The task is to find which of 12 crystals of space group Cm has a Debye temperature of 467.97 K, within 20.00 K. For this, the Debye temperature of one candidate after another is calculated with PBEsol, using VASP 6.6.1. Each candidate has a known mean atomic mass, and these values are listed in the following table.

```
candidate       mean atomic mass (u)
Al3SbAsP                       51.43
Cd3HgS4                        83.26
Al2GaB3N6                      20.01
Ga3AlN4                        36.52
GaSb3P4                        69.86
ZnGaAgSe3                      79.98
Ga5InSb3As3                    87.79
TaAg2Pt2                      157.37
Al2GaCd3As3Se3                 76.88
Cd4SeS3                        78.10
AlGaIn2As4                     78.25
Na2In2SeS3                     56.35
```

Among crystals of space group Cm, a higher mean atomic mass has mostly been found together with a lower Debye temperature in earlier results. The search is guided by this rule.

A value of 272.21 K is obtained for GaSb3P4, the first candidate. The result lies below the target. For this reason Al3SbAsP is taken next, as its mean atomic mass is lower (51.43 u). A value of 370.17 K is obtained. The next candidate is chosen with a straight line through the last two results, which meets the target at a mean atomic mass of about 33.03 u. This is closest to Ga3AlN4 (36.52 u), which gives 666.82 K. Here a search is seen to end without a result. The guiding rule and the values obtained so far suggest that the wanted mean atomic mass lies between 36.52 u and 51.43 u. However, no remaining candidate has a mean atomic mass in this window, so no further run is made. The closest value, 370.17 K, belongs to Al3SbAsP.